### Screening of crystals that contain phosphorus by effective hole mass

Task: among 12 crystals that contain phosphorus, find one with an effective hole mass of 0.258 mₑ ± 0.060 mₑ. Candidates are calculated one by one with PBE+D3(BJ) in Quantum ESPRESSO. The table below lists the minimum direct gap for each candidate, as obtained in earlier calculations.

```
candidate       minimum direct gap (eV)
P2S3 (P-1)                          1.9
B2PN (P-6m2)                        0.4
Li2P3 (C2/m)                        0.8
SnPbP2 (P3m1)                       0.8
AgPH2O2 (C2/m)                      2.7
LiPNF (R3m)                         2.1
Al6PN5 (P-6m2)                      1.5
LiPH2O2 (C2/m)                      5.3
B6PN5 (P-6m2)                       0.5
GaAsP2 (Cm)                         0.6
Al2PN (P-6m2)                       0.6
SnPbP2 (R3m)                        0.7
```

The selection was guided by earlier results for crystals that contain phosphorus, according to which those with a larger minimum direct gap mostly have a larger effective hole mass.

1. Starting with AgPH2O2, an effective hole mass of 1.226 mₑ is obtained.
2. Above target, hence a candidate with a smaller minimum direct gap: Al6PN5 (minimum direct gap 1.5 eV) gives 1.597 mₑ.
3. Al6PN5 does not follow the rule of thumb: its result moved away from the target. Factors besides the minimum direct gap matter. Search continued. Since the result is too high, B2PN follows, its minimum direct gap being smaller at 0.4 eV. It gives 0.105 mₑ.
4. Linear estimate: minimum direct gap about 0.5 eV. The closest remaining candidate is B6PN5, at 0.5 eV. Result: 0.106 mₑ.
5. The value falls short of the target. A larger minimum direct gap is chosen, that of Li2P3 (0.8 eV), giving 0.749 mₑ.
6. This is too high, so a crystal with a smaller minimum direct gap is taken next: GaAsP2, with 0.6 eV. It gives 0.272 mₑ.

This crystal is the one sought, and the search ends here.